### Tuning the volume per atom of LiCu4As2P (P4/mmm) by pressure

For LiCu4As2P (P4/mmm), the pressure is sought that gives a volume per atom of 16.36 Å³, with a tolerance of 0.20 Å³. All runs use PBEsol in GPAW. No setting other than 0, 4, 8, 12 and 16 GPa can be used in the runs.

Starting at 0 GPa, the calculation yields 19.07 Å³. The current result is too high. It is known that pressure lowers the volume per atom, so the search moves to 4 GPa, where the value is 17.85 Å³. A straight line through the last two runs reaches the target at about 8.9 GPa. The nearest available setting is 8 GPa, which gives 16.27 Å³. This is within the tolerance, and the search ends.